For Al2GaAs2P (P3m1), I look for the pressure at which the density comes to 4.051 g/cm³, within 0.010 g/cm³, using GFN1-xTB in tblite. I can run the calculations at 0, 1.5, 3, 4.5 and 6 GPa and at no other settings.

Starting at 0 GPa, I get a value of 3.815 g/cm³. The value so far is too low. Since pressure raises the density, I move to 1.5 GPa, which gives 3.899 g/cm³.

From the last two runs, a linear estimate gives about 4.2 GPa. The nearest available setting is 4.5 GPa, and there I get 4.045 g/cm³. This meets the target 4.051 g/cm³ within the tolerance, so no further runs are needed.